This report tracks a search: we vary the biaxial strain in the (111) plane for CdO (rock salt) until its density reaches 8.00 g/cm³ within 0.01 g/cm³, calculating with PBE+D3(BJ) in CP2K 2026.2. At present the workflow accepts just the settings -1.5, -0.75, 0, +0.75 and +1.5 %.

At 0 %, the first calculation yields 7.95 g/cm³.

The result so far is too low. Since stretching a crystal usually lowers its density, the search moves to -1.5 %, which gives 8.07 g/cm³.

Drawing a straight line through the last two results, we expect the target at about -0.62 %. The closest setting we can use is -0.75 %, which gives 8.01 g/cm³.

The result matches 8.00 g/cm³ within the tolerance, and the search stops after three runs.